# Selecting among crystals that contain gallium by band gap

This search covered 13 crystals that contain gallium and sought a band gap of 2.80 eV, within 0.10 eV. Each candidate was calculated individually with revPBE using Quantum ESPRESSO.

Earlier calculations had provided the volume per atom for every candidate, as summarised in the following table.

```
candidate          volume per atom (Å³)
Ga3SbAsP (P3m1)                    25.3
GaAlP2 (P3m1)                      21.2
AlGa2InP4 (P-42m)                  22.5
YAl2GaN4 (P-42m)                   12.9
GaP (zinc blende)                  21.3
GaN (wurtzite)                     11.9
Al2GaN3 (P3m1)                     11.2
LaYGa2O6 (P4/mmm)                  11.9
GaP (wurtzite)                     21.2
NbGa2 (P6/mmm)                     16.7
GaN (rock salt)                     9.9
Al2GaInO6 (R3)                     10.3
GaAlN2 (P3m1)                      11.3
```

Previous results on crystals that contain gallium showed the volume per atom and the band gap mostly moving in opposite directions, those with a larger volume per atom having a smaller band gap. This guided the search. The first candidate was GaAlN2, with a calculated band gap of 2.67 eV. This result was too low, so a crystal with a smaller volume per atom was taken next: Al2GaInO6, with 10.3 Å³, gave 2.96 eV. From a straight line through the two latest results, the target was expected near a volume per atom of 10.9 Å³. We therefore calculated Al2GaN3, with 11.2 Å³, and obtained 2.80 eV. This crystal was therefore identified as the one sought, and the search ended after three runs.